Screening of crystals that contain tantalum by mean nearest-neighbour distance

The aim is to identify which of 12 crystals that contain tantalum has a mean nearest-neighbour distance of 2.729 Å within 0.030 Å. Candidates are calculated one after another with PBE in GPAW. The candidates are listed below together with their mean atomic mass, which is known beforehand.

```
candidate	mean atomic mass (u)
TiTa3B4 (Pm-3m)	79
Ba3Ta2CdO9 (P-3m1)	69
TaSi5Ge3C3 (P3m1)	48
Ta2MoSi6 (C222)	70
TaNbN2 (P-6)	75
Ta2WGe6 (C222)	109
TaVTe5Se3 (P1)	111
TaNb (R-3m)	137
TaNbMo2As8 (P1)	89
TiTaAlC (R3m)	67
TaSbC2 (P6_3mc)	82
TiTaGe2 (Amm2)	94
```

Earlier results for crystals that contain tantalum show that those with a higher mean atomic mass mostly have a larger mean nearest-neighbour distance. This is used to guide the choice of candidates.

A first calculation is made for TaNbN2, yielding 2.088 Å.

This result is below the target, so a crystal with a higher mean atomic mass is taken next: TaNb, whose mean atomic mass is 137 u. It gives 2.921 Å.

This result is above the target, so a crystal with a lower mean atomic mass is taken next: TaVTe5Se3, whose mean atomic mass is 111 u. It gives 2.728 Å.

The target is thereby met within the tolerance, and this crystal is taken as the one looked for.